**A target minimum direct gap among crystals that contain silicon**

This search covers 10 crystals that contain silicon. The goal is a minimum direct gap of 1.14 eV, within 0.05 eV. Each candidate is calculated in turn with LDA in CP2K 2026.2. Geometries were taken from an r2SCAN relaxation done beforehand. The mean atomic masses of all candidates are known in advance. They are shown below.

| candidate | structure | mean atomic mass (u) |
|---|---|---|
| ZrSi4GeN8 | I-4 | 27.7 |
| TiSi3C4 | P3m1 | 22.5 |
| ZrSi3GeSnN8 | R3m | 34.2 |
| Si13Ge | Cm | 31.3 |
| Si5Ge6Sn | Pm | 57.9 |
| Si7Ge4Sn | Cm | 50.5 |
| Si3Sn3N8 | Pm | 39.5 |
| Si4Ge5Sn | Imm2 | 59.4 |
| CdCu2SiTe4 | I-42m | 97.2 |
| CdAg2SiS4 | I-42m | 60.6 |

Candidates are chosen with one trend in mind. In earlier results for crystals that contain silicon, those with a higher mean atomic mass mostly show a smaller minimum direct gap.

First, ZrSi4GeN8 is calculated. It gives 2.50 eV. The value is too high. The next crystal, Si4Ge5Sn, has a higher mean atomic mass of 59.4 u. The result is 0.30 eV. By a straight line through the last two results, the target lies near a mean atomic mass of 47.3 u. The next candidate is Si7Ge4Sn, with 50.5 u. It gives 0.39 eV. The last result is too low. A lower mean atomic mass should help, so Si13Ge (31.3 u) is calculated. It gives 0.74 eV. The search stops with no crystal found. To fit, a crystal would need a mean atomic mass of at least 27.7 u and at most 31.3 u. This follows from the results of four runs and from the rule used to pick candidates. No remaining candidate has such a mean atomic mass. The nearest value came from Si13Ge, which has 0.74 eV.